We have 11 crystals of two elements and want one with an elastic constant C12 of 88.9 GPa, give or take 3.0 GPa. The elastic constant C12 is calculated with TPSS, using VASP 6.6.1, for one crystal at a time.

The following table gives the mean nearest-neighbour distance for each candidate, as obtained in earlier calculations.

\begin{tabular}{lrr}
\hline
candidate & structure & mean nearest-neighbour distance (Å) \\
\hline
CdSe & zinc blende & 2.6852 \\
NaCl & rock salt & 2.8414 \\
BaI2 & fluorite & 3.6068 \\
AlAs & zinc blende & 2.4714 \\
AlSb & wurtzite & 2.6853 \\
WO3 & ReO3 type & 1.9153 \\
MgO & rock salt & 2.1148 \\
MgAg3 & Cu3Au type & 2.9118 \\
KI & rock salt & 3.6174 \\
AlN & zinc blende & 1.8996 \\
WS3 & ReO3 type & 2.3391 \\
\hline
\end{tabular}

The search is guided by a trend seen in earlier results for crystals of two elements, where a larger mean nearest-neighbour distance mostly goes with a lower elastic constant C12.

The search starts at MgAg3, and the elastic constant C12 we obtain is 78.1 GPa. To bring the result up, we pick a crystal with a smaller mean nearest-neighbour distance, namely NaCl at 2.8414 Å. The calculation gives 9.7 GPa. Here the rule of thumb fails: NaCl takes us further from the target. The mean nearest-neighbour distance alone does not decide the result, but we continue. We fell short, so next comes AlN, whose mean nearest-neighbour distance of 1.8996 Å is smaller. Its result is 157.1 GPa. From the last two results, a straight line suggests a mean nearest-neighbour distance of roughly 2.3354 Å. Among the candidates still open, WS3 is closest with 2.3391 Å. It gives 37.4 GPa. A linear estimate from the last two results points to a mean nearest-neighbour distance near 2.1500 Å. The closest remaining candidate is MgO (2.1148 Å), which gives 90.3 GPa. That is within the tolerance, so this crystal is the one we wanted.